Crystals of space group Amm2 that contain sulfur: locating a crystal with a chosen formation energy

The goal is a formation energy of -1.1082 eV/atom, within 0.0300 eV/atom. We test 11 crystals of space group Amm2 that contain sulfur one by one, using r2SCAN in GPAW 26.7.0.

For each candidate, the known mean atomic mass is given below.

```
candidate	mean atomic mass (u)
Mn2SeSO8	29
MgZn2CdS4	49
Cd4TeSeS2	90
ZnCd3Te3S	102
Ga2In6Te7S	110
CsRbCu2S4	59
In5PS4Cl2	67
Ta3CS2	103
ZnCd3Se3S	84
CdAu2GeS4	88
Cd2Hg2TeSeS2	112
```

Among crystals of space group Amm2 that contain sulfur, those with a higher mean atomic mass mostly have a higher formation energy, according to earlier results. The search uses this trend.

We start with CsRbCu2S4. It gives -0.7066 eV/atom. This is too high, so a crystal with a lower mean atomic mass is next: Mn2SeSO8, with 29 u. It gives -1.4101 eV/atom. A straight line gives about 42 u for the mean atomic mass. Among the remaining crystals, MgZn2CdS4 (49 u) is nearest. The result is -1.1074 eV/atom. This crystal matches the target of -1.1082 eV/atom. No further candidates are needed.